Which biaxial strain in the (001) plane gives AlNiCu2 (P2/m) a Fermi velocity of 5.199 ×10⁵ m/s? We accept any result within 0.010 ×10⁵ m/s. To find out, we run PBE calculations in Quantum ESPRESSO. Only the following settings can be chosen for a run: -1, -0.5, 0, +0.5 and +1 %.

We begin at 0 %. The first run gives 5.302 ×10⁵ m/s. This value is too high. One run does not tell us which way to go. So we make a second run at -0.5 %, which gives 5.351 ×10⁵ m/s. The last two runs define a straight line. That line hits the target near +1.05 %. We run at +1 %, the nearest setting, and obtain 5.199 ×10⁵ m/s. This result is within the tolerance. No more runs are needed.